## Search for a target lattice parameter a among crystals of the NiAs type

Which of 9 crystals of the NiAs type has a lattice parameter a of 3.29 Å, within 0.04 Å? To answer this, the lattice parameter a is calculated for one candidate at a time with OFR2 in VASP 6.6.1.

The mean atomic mass is already known for every candidate and is listed below.

```
candidate  mean atomic mass (u)
AlP                        29.0
HfS                       105.3
PbTe                      167.4
NbS                        62.5
TiTe                       87.7
HfTe                      153.0
AuSn                      157.8
ZrTe                      109.4
AlAs                       51.0
```

Among crystals of the NiAs type, a higher mean atomic mass has mostly gone with a larger lattice parameter a in earlier results. The choice of candidate follows this.

1. First in line is HfTe. Its calculated lattice parameter a is 3.65 Å.
2. Because the last result is too high, ZrTe is chosen next for its lower mean atomic mass, 109.4 u. It yields 3.72 Å.
3. The result for ZrTe moved away from the target, against the rule of thumb, so the mean atomic mass is not all that determines the outcome. The search continues. Since the result exceeds the target, the next candidate is NbS, with a lower mean atomic mass of 62.5 u. Its result is 3.27 Å.

The result matches the target of 3.29 Å within the tolerance, so this is the crystal that was looked for.